Finding the strain along [110] under uniaxial stress that gives Ba2TiSnO6 (Fm-3m) the volume per atom I want

The question is at which strain along [110] under uniaxial stress the volume per atom of Ba2TiSnO6 (Fm-3m) reaches 13.36 Å³, within 0.01 Å³, and rigid-ion Morse calculations in LAMMPS are used to find it. The calculations can only be done at -3, -2, -1 and 0 %, not at values in between.

The first run, at 0 %, gives 13.40 Å³.

The value so far is too high, and since stretching a crystal usually gives it more volume, the next setting to try is −2 %, which gives 13.27 Å³.

Following a linear estimate based on the last two runs, the target lies near −0.6 %. The nearest available choice, −1 %, gives 13.33 Å³.

Since −1 % and 0 % are neighbours and their results fall on either side of 13.36 Å³, there is no setting left between them to try. Neither is within the tolerance, so the best we can report is −1 % with 13.33 Å³, along with a linear estimate of about −0.6 % for where the target would be reached.